**A screen of tin-doped crystals by substitution energy**

The target is a substitution energy of 1.28 eV, within 0.20 eV. There are 12 tin-doped crystals to choose from. Candidates are calculated one by one, using SevenNet-0 in SevenNet 0.13.0. The table below shows the change in volume per atom for each candidate. These values come from earlier calculations.

| candidate | crystal structure | defect | change in volume (%) |
|---|---|---|---|
| Sc3Al2N5 | R-3m | Sn-doped, cell of 40 atoms | 1.5 |
| AlIn3B2Sb6 | C222 | Sn-doped, cell of 24 atoms | 0.1 |
| FeBi2 | I4/mcm | Sn-doped, cell of 24 atoms | -1.0 |
| TiAlO3 | R-3 | Sn-doped, cell of 40 atoms | 2.5 |
| AlP | zinc blende | Sn-doped, cell of 54 atoms | 0.9 |
| AlPt | P2_13 | Sn-doped, cell of 32 atoms | 2.1 |
| AlIn5As2P4 | Cm | Sn-doped, cell of 36 atoms | 0.1 |
| ScAlIn2N4 | P2/m | Sn-doped, −1% biaxial strain in the (001) plane, cell of 32 atoms | 0.2 |
| K2NaInP2 | C2/c | Sn-doped, cell of 24 atoms | 0.3 |
| C | Ia-3 | Sn-doped, cell of 32 atoms | 8.4 |
| Ga3SbAsP | P3m1 | Sn-doped, cell of 24 atoms | -0.3 |
| AlInCdO4 | R3m | Sn-doped, +1.5% biaxial strain in the (0001) plane, cell of 28 atoms | 0.6 |

Among tin-doped crystals, a larger change in volume per atom mostly goes with a higher substitution energy. Earlier results show this. We use it to pick the next candidate. Start with Sn-doped FeBi2. The calculation gives -0.41 eV. Too low. The next candidate needs a larger change in volume per atom. That is Sn-doped AlP, at 0.9 %. Its result is 1.28 eV. This crystal meets the target of 1.28 eV. The search is complete.